## Which of the crystals of two elements has the wanted density

Which of 10 crystals of two elements comes to a density of 5.4 g/cm³, within 0.3 g/cm³, is found by calculating the candidates one after another with MEAM in LAMMPS 22 Jul 2025.

The mean atomic mass of every candidate is already known and is listed in the table below.

| candidate | structure | mean atomic mass (u) |
|---|---|---|
| Cu3Pd | P4/mmm | 74 |
| AlN | rock salt | 20 |
| NiPt3 | Cu3Au type | 161 |
| TiN | P6_3/mmc | 31 |
| Nb4C3 | R3m | 58 |
| FePd | CsCl type | 81 |
| Si5C | P3m1 | 25 |
| CoCu2 | P-3m1 | 62 |
| FeCo | CsCl type | 57 |
| MgAl7 | P-6m2 | 27 |

Previous results for crystals of two elements point to a pattern. Those with a higher mean atomic mass tend to have a higher density, and this pattern steers the search. The first candidate is Nb4C3, whose density comes out at 7.5 g/cm³. Too high, so we move to a lower mean atomic mass. The choice is TiN, whose mean atomic mass is 31 u, and its result is 5.3 g/cm³. This result is within the tolerance, and so this crystal is the answer to the search.